### Selecting one of the films that contain arsenic by electron affinity

This section records a search among 8 films that contain arsenic for one with an electron affinity of 4.324 eV, within 0.030 eV. Each candidate was calculated in turn with r2SCAN+D3(BJ)-ATM in the unnamed plane-wave code. For the structures I relied on a prior relaxation with PBE.

I start from the band gaps obtained in earlier calculations, which the table below gives for each candidate.

```json
[
  {"candidate": "AlInAs2(11-20)", "crystal structure": "R3m", "film": "8.4 Å", "band gap (eV)": 1.55},
  {"candidate": "In3As2P(110)", "crystal structure": "–", "film": "13 Å, P at the surface", "band gap (eV)": 0.77},
  {"candidate": "Al2Ga3AsP4(11-20)", "crystal structure": "R3m", "film": "5.9 Å", "band gap (eV)": 0.75},
  {"candidate": "Ga3As2P(100)", "crystal structure": "Imm2", "film": "4.0 Å", "band gap (eV)": 1.98},
  {"candidate": "Ga5As4P(11-20)", "crystal structure": "R3m", "film": "4.0 Å", "band gap (eV)": 1.90},
  {"candidate": "Al5GaAs6(10-10)", "crystal structure": "P31m", "film": "18.2 Å", "band gap (eV)": 1.64},
  {"candidate": "In3SbAs2(110)", "crystal structure": "–", "film": "13 Å, Sb at the surface", "band gap (eV)": 0.55},
  {"candidate": "InAs(110)", "crystal structure": "–", "film": "13 Å, As at the surface", "band gap (eV)": 0.78}
]
```

I relied on a trend seen in earlier results for films that contain arsenic: where the band gap is larger, the electron affinity mostly falls. The first candidate is Ga3As2P(100), and its electron affinity comes out as 3.613 eV. The result lies below the target, so the next candidate was InAs(110), with a smaller band gap of 0.78 eV. Its result is 4.332 eV. This crystal meets the target of 4.324 eV, and I ended the search here.